Calculations with GLLB-SC in GPAW are used to determine the strain along [010] under uniaxial stress at which the minimum direct gap of ScNbN2O (Cmmm) equals 3.030 eV, within a tolerance of 0.008 eV. The crystal structures had been relaxed with PBE before these calculations. Runs are available at -1, 0, +1 and +2 % and at no other settings.

Starting at +2 %, the value comes out as 3.078 eV.

An initial value above the target, obtained at the limit of the range, left settings on only one side to try. Next was +1 %: 3.029 eV.

The result falls within the tolerance, and the search stops after two runs.

An interpolation between the runs places the exact value of 3.030 eV at about +1.02 %.